The task is to find the biaxial strain in the (001) plane that brings the minimum direct gap of ZrO2 (Pca2_1) to 3.922 eV, within 0.007 eV. Each run uses PBE in SIESTA 5.4.2. The calculations use crystal structures relaxed beforehand with another method, r2SCAN. Runs are possible at -2, -1, 0, +1 and +2 % only.

The first run, at 0 %, gives 3.904 eV. Too low so far. Since one run cannot show the direction, the search tries +1 % next, which gives 3.905 eV. The direction is right, the step too small. The next run, at +2 %, gives 3.922 eV. This lies within the tolerance, so the search stops here.